Which thickness of a film with (100) faces gives TiO2 (P4_2/mnm) an ionisation energy of 7.81 eV, within 0.02 eV? Each run is a PBE calculation in CP2K. Calculations can be done at 4.6, 6.9, 9.2 and 11.5 Å only.

At 11.5 Å the calculation gives 7.66 eV. First run at an extreme setting: the value is too low. All remaining settings lie on one side of it. Next is 9.2 Å, with a result of 7.73 eV. Right direction, not far enough. Next at 6.9 Å: 7.81 eV. That lies close enough to the target of 7.81 eV, and the search stops here after three runs.